The aim is to find the pressure at which the band gap of YAlN2 (P3m1) comes to 1.79 eV, within 0.01 eV, using PBEsol calculations in VASP. Calculations can be carried out only at the following settings: 0, 1.5, 3 and 6 GPa.

The first run, at 0 GPa, gives 1.76 eV. Because the opening run used the extreme setting and fell short of the target, the remaining options all lie on one side of it. Next in line is 3 GPa, with a result of 1.81 eV. The last two runs, joined by a straight line, put the target near 1.8 GPa. 1.5 GPa is the closest available setting and gives 1.78 eV. This meets the target of 1.79 eV within the tolerance, and no further runs are needed after three runs.

Below, each run described above appears in the sequence in which it was performed.

| pressure (GPa) | band gap (eV) |
|---|---|
| 0 | 1.76 |
| 3 | 1.81 |
| 1.5 | 1.78 |